## Selection by band gap among sheets that contain bromine

Among 10 sheets that contain bromine, a crystal with a band gap of 1.66 eV is sought, within a tolerance of 0.08 eV. Each candidate is calculated in turn, with AM05 in SIESTA. The table below lists the mean nearest-neighbour distance of the candidates, taken from previous calculations.

```
candidate   mean nearest-neighbour distance (Å)
CrNiS2Br2                                2.3422
LiSbBr4                                  2.7915
AgSbBr4                                  2.8242
ZnCd3Br8                                 2.7143
MnCrS2Br2                                2.4133
CuSbBr4                                  2.7272
TiCdBrCl5                                2.4046
CrCoS2Br2                                2.3277
NaSbBr4                                  2.8443
TiCdBr3Cl3                               2.4496
```

In earlier work on sheets that contain bromine, crystals with a larger mean nearest-neighbour distance have mostly shown a larger band gap. The next candidate is chosen with this in mind.

For CrCoS2Br2, the first candidate, the calculation gave 0.00 eV.

As the value is too low, the search moved to a larger mean nearest-neighbour distance, choosing ZnCd3Br8 (2.7143 Å). The calculation gave 3.63 eV.

Drawing a straight line through the previous two results pointed to a mean nearest-neighbour distance of about 2.5045 Å. Among those left, TiCdBr3Cl3 (2.4496 Å) was closest. Its result was 1.69 eV.

The result matches the target of 1.66 eV, so this is the crystal that was looked for. The search took three runs.